Goal: find, among 14 films that contain gallium, a crystal whose electron affinity is 3.718 eV within 0.050 eV. Calculations use PBE in VASP, one candidate at a time. The table below collects the band gap of each candidate, known from previous calculations.

```
candidate            crystal structure                   film  band gap (eV)
Al2GaSbAs2(010)                     Cm                  6.3 Å            0.3
AlGa2P3(11-20)                    P3m1                  3.9 Å            2.0
GaCuAsBr(11-20)                    R3m                  4.1 Å            1.8
AgGaS2(110)                      I-42d                 10.2 Å            1.6
LiGaAsI(11-20)                     R3m                  8.3 Å            1.4
GaSb(110)                  zinc blende                 17.6 Å            0.4
Al4GaAs5(11-20)                    R3m                  6.1 Å            0.3
Al3Ga2SbAs4(11-20)                 R3m                  8.2 Å            1.0
Al2Ga2BiSb2P(11-20)                  –  9 Å, P at the surface            0.6
Al2GaIn2Sb5(11-20)                 R3m                  9.0 Å            0.8
AlGa2As2N(010)                    Imm2                  7.7 Å            0.2
Al3Ga2InSb6(100)                    C2                  6.7 Å            0.4
AlGa2As3(11-20)                   P3m1                  4.1 Å            1.7
Ga2InAs2P(11-20)                  P3m1                  8.2 Å            1.1
```

Among films that contain gallium, a larger band gap has mostly gone with a smaller electron affinity in earlier results, so the choice is made with that in mind. First candidate: GaSb(110), with an electron affinity of 4.088 eV. Above target, so the next pick is Al2GaIn2Sb5(11-20), whose band gap, 0.8 eV, is larger. Result: 3.901 eV. The linear estimate from the last two results is a band gap of about 1.2 eV. Of the crystals left, Ga2InAs2P(11-20), at 1.1 eV, is nearest, and it gives 3.903 eV. So the rule of thumb fails for Ga2InAs2P(11-20), whose result moved away from the target. Other factors besides band gap are at work, and the search continues. With the value too high, LiGaAsI(11-20) comes next for its larger band gap of 1.4 eV, and it gives 3.721 eV. Close enough to 3.718 eV. This crystal is the one, found after four runs.